### Determination of the biaxial strain in the (001) plane that sets the mean nearest-neighbour distance of SrLi4N2 (I4_1/amd)

To find the biaxial strain in the (001) plane giving SrLi4N2 (I4_1/amd) a mean nearest-neighbour distance of 2.030 Å (tolerance 0.001 Å), a series of PET-MAD-S 1.6+D3(BJ) calculations was run in UPET. Runs are limited to -1.5, -1, -0.5 and 0 %.

Run 1 at 0 % gives 2.045 Å. So far the value is too high. It is known that stretching a crystal usually moves its atoms apart. The next setting is therefore -1 %, which gives 2.038 Å.

The change was in the right direction but too small. A run further on, at -1.5 %, yields 2.030 Å. This meets the target of 2.030 Å within the tolerance, and the search stops here.

A complete list of the runs, in order of execution, follows.

```
strain (%)	mean nearest-neighbour distance (Å)
0	2.045
-1	2.038
-1.5	2.030
```